Finding the strain along [0001] under uniaxial stress that gives SiC (wurtzite) a chosen volume per atom

The task: find the strain along [0001] under uniaxial stress at which SiC (wurtzite) has a volume per atom of 10.118 Å³, to within 0.010 Å³. We compute with Vashishta in LAMMPS. Runs are possible at -2.4, -1.2, 0, +1.2 and +2.4 %, and at no other setting.

The first run, at 0 %, gives 10.172 Å³.

We know that stretching a crystal usually gives it more volume. With the current value too high, this points to −2.4 %, which yields 10.063 Å³.

The linear estimate from the last two runs points to about −1.2 %. We run at −1.2 %, the closest available setting, and obtain 10.116 Å³.

This matches the target 10.118 Å³ within the tolerance, so no further run is needed. The search uses three runs.